This example searches 14 crystals of space group Pm-3m for a Debye temperature of 262.1 K, within 10.0 K. Using Quantum ESPRESSO 7.5 with PBEsol, we calculate the candidates one by one.

We start from the mean atomic mass, which is known for all candidates. It is listed here:

| candidate | mean atomic mass (u) |
|---|---|
| CsNa3Cl4 | 42.96 |
| K4IF3 | 42.54 |
| Hf3PbB | 150.70 |
| Sr3GeSe4 | 81.42 |
| Na3IO | 42.37 |
| GaCd3N | 84.19 |
| Sn3PbF8 | 59.61 |
| Mn3InC | 58.33 |
| NaLi3H4 | 5.98 |
| Ca3SiN | 32.47 |
| Ca3GeSe4 | 63.59 |
| Ba4Se3S | 102.29 |
| Ba3GeSe4 | 100.06 |
| Sr3CaO4 | 45.87 |

In earlier results for crystals of space group Pm-3m, the mean atomic mass and the Debye temperature have mostly moved in opposite directions, so that a higher mean atomic mass usually means a lower Debye temperature. We follow this pattern when choosing the next candidate.

The first candidate is Ca3GeSe4, with a Debye temperature of 317.9 K.

Too high. Sr3GeSe4, with a higher mean atomic mass of 81.42 u, comes next. It yields 264.0 K.

This crystal therefore meets the target, and the search stops after two runs.